# Band gap of SrSn2PbO6 (P-6m2) as a function of pressure

At which pressure does the band gap of SrSn2PbO6 (P-6m2) reach 4.09 eV, within 0.01 eV? Calculations with HSE06@PBE in GPAW are used to find out. Before these calculations, the crystal structures were relaxed with r2SCAN. Runs can be done only at 0, 1.5, 3 and 6 GPa, and at no other settings.

At 0 GPa, the first result is 4.03 eV.

Run one used an extreme setting, and its value was too low. That leaves settings on one side only, and 1.5 GPa comes next, giving 4.09 eV. This is close enough to 4.09 eV, and the search ends.